The task is to find, among 10 crystals that contain oxygen, a crystal whose effective electron mass is 0.32 mₑ within 0.02 mₑ. The calculations use HSE06 in VASP. They are done one candidate at a time.

For each candidate, earlier calculations provide the band gap. These values are collected below.

| candidate | structure | band gap (eV) |
|---|---|---|
| NbAlPb2O6 | Fm-3m | 3.672 |
| Al2O3 | R-3c | 8.153 |
| CaPb2O5 | C2/c | 1.653 |
| SbNO | I2_12_12_1 | 2.598 |
| Ca6SiGeO2 | Fm-3m | 0.494 |
| HfGeO4 | I4_1/amd | 6.349 |
| Li8SiSnO8 | Amm2 | 5.299 |
| SrHfO3 | I4/mcm | 5.651 |
| LaCuO2 | P6_3/mmc | 3.929 |
| SrTiO3 | I4/mcm | 3.356 |

We know something from earlier results. In crystals that contain oxygen, the effective electron mass is mostly larger when the band gap is larger. The search uses this.

1. Starting with LaCuO2, we obtain 0.77 mₑ.
2. We are above the target. We pick a crystal with a smaller band gap. That is Ca6SiGeO2, with 0.494 eV, and it gives 0.08 mₑ.
3. Drawing a straight line through the last two results gives about 1.689 eV for the band gap. Of those left, CaPb2O5 (1.653 eV) is nearest: 0.26 mₑ.
4. The linear estimate from the last two results is a band gap of about 2.039 eV. Among the remaining candidates, SbNO is nearest, with 2.598 eV. The result is 0.46 mₑ.

The search ends here without a match. From the results so far and the rule that guided the search, the wanted crystal should have a band gap between 1.653 eV and 2.598 eV. None of the untried candidates has a band gap in that range. The closest result was that of CaPb2O5, at 0.26 mₑ.